# Search for the biaxial strain in the (001) plane that gives Pd3As (I-4) the wanted mean nearest-neighbour distance

Using VASP 6.6.1 with PBEsol, a series of runs for Pd3As (I-4) was made to locate the biaxial strain in the (001) plane that gives a mean nearest-neighbour distance of 2.4827 Å to within 0.0004 Å. Runs are restricted to -2, -1, 0, +1 and +2 %.

The first run, at 0 %, gives 2.4798 Å. It is known that stretching a crystal usually moves its atoms apart. With the current value too low, +1 % is chosen next and yields 2.4826 Å. Since this is within the tolerance, no further runs are needed, and the search is complete after two runs.